### Screening crystals of two elements for a chosen maximum zone-centre phonon frequency without LO shift

The task is to find, among 11 crystals of two elements, a crystal with a maximum zone-centre phonon frequency without LO shift of 320.6 cm⁻¹, give or take 20.0 cm⁻¹. We compute the candidates one by one with r2SCAN in VASP.

Earlier calculations give the bulk modulus of each candidate. They are listed below.

```
candidate    structure  bulk modulus (GPa)
TiO2            rutile              234.62
BaHg         CsCl type               26.96
V2C          CdI2 type              239.00
Nb2C         CdI2 type              233.57
TaAs            I4_1md              188.10
OsSi             P2_13              224.68
PdSe         NiAs type              120.19
NbW              Fd-3m              245.82
CdSe       zinc blende               51.99
ZrCr2      cubic Laves              192.24
MgAg         CsCl type               71.41
```

We use a trend from earlier results for crystals of two elements: where the bulk modulus is higher, the maximum zone-centre phonon frequency without LO shift is mostly higher.

1. For PdSe, the first candidate, the maximum zone-centre phonon frequency without LO shift is 176.8 cm⁻¹.
2. Too low. Next is TaAs, whose bulk modulus is higher, at 188.10 GPa. The result is 257.8 cm⁻¹.
3. The linear estimate is a bulk modulus of about 240.75 GPa. The closest remaining candidate is V2C, at 239.00 GPa, which gives 685.1 cm⁻¹.
4. From the last two results, a straight line gives about 195.58 GPa for the bulk modulus. We take ZrCr2 (192.24 GPa) and get 329.0 cm⁻¹.

This crystal fits, and the search is done after four runs.